The target is a transverse strain of -1.356 % for MgZn5O6 (P3m1), with a tolerance of 0.100 %. The setting varied is strain along [1-100] under uniaxial stress, and each point is calculated with rigid-ion Morse in LAMMPS. The accessible settings are limited to -3, -1.5, +1.5 and +3 %.

A first calculation at +1.5 % returns -0.627 %. The search moves to +3 %, because the value is too high and a crystal that is stretched in one direction usually shrinks across it. The result there is -1.287 %. This meets the target within the tolerance, which ends the search.